## Setting the lattice parameter c of WMoSe4 (P-3m1) by variation of pressure

Task: find the pressure at which WMoSe4 (P-3m1) has a lattice parameter c of 24.915 Å (tolerance 0.060 Å). Calculations are run with LDA in SIESTA 5.4.2. Only the settings 0, 1.5, 3 and 6 GPa are available for calculation.

At 0 GPa, 25.713 Å is obtained. Result so far: too high. It is known that pressure usually shortens the lattice parameters. Accordingly, 3 GPa was run next and gave 24.939 Å. The result lies within the tolerance of the target, so the search was ended after two runs.